The aim was an electron affinity of 3.33 eV for HfO2 (Pca2_1), to within 0.01 eV, by adjusting the thickness of a film with (100) faces. The calculations used LDA in SIESTA. Structural relaxation was carried out separately, with PBE, prior to these calculations. No settings other than 5.3, 7.9, 10.6 and 13.2 Å can be used for the runs.

At 13.2 Å, the calculation gives 3.29 eV.

Since the starting point was an extreme setting and the result was too low, the search can only move in one direction. The next candidate is 10.6 Å, and it yields 3.32 eV.

This meets the target within the tolerance. The search is complete after two runs.